**Looking through crystals that contain niobium for a given formation energy**

We want a crystal with a formation energy of -0.483 eV/atom, give or take 0.090 eV/atom, from a set of 12 crystals that contain niobium. Each candidate gets its own LDA calculation in VASP.

The candidates and their known mean atomic mass are as follows.

```
candidate,mean atomic mass (u)
TaNbCrC3 (P3m1),60.3
Ti3NbSi4 (Pmmm),43.6
NbW5 (Cmmm),168.7
Ta3NbW4 (Pmmm),171.4
Y2ScNb (Pmm2),78.9
TiNbFe4 (P6_3mc),60.7
Sr2LuNbO6 (P4/mmm),53.9
Ta2NbP3 (Ima2),91.3
TiTaNbC3 (P3m1),59.6
Hf2NbCr2N5 (R3m),62.4
NbGaPb2O6 (Amm2),67.3
Ti5Nb3 (Pm),64.8
```

The choice is guided by earlier results for crystals that contain niobium. There, crystals with a higher mean atomic mass mostly had a higher formation energy. Candidate one is Sr2LuNbO6, which gives -3.442 eV/atom. That is below the target. A crystal with a higher mean atomic mass should help, so Ta3NbW4 (171.4 u) is next, giving -0.088 eV/atom. The linear estimate is a mean atomic mass of about 157.6 u. NbW5, whose mean atomic mass is 168.7 u, comes nearest and gives -0.053 eV/atom. This time the mean atomic mass misled, and the result for NbW5 moved away from the target. The search goes on. Since the result is too high, we turn to Ta2NbP3, which has a lower mean atomic mass (91.3 u). It gives -0.427 eV/atom. This crystal meets the target, and we stop.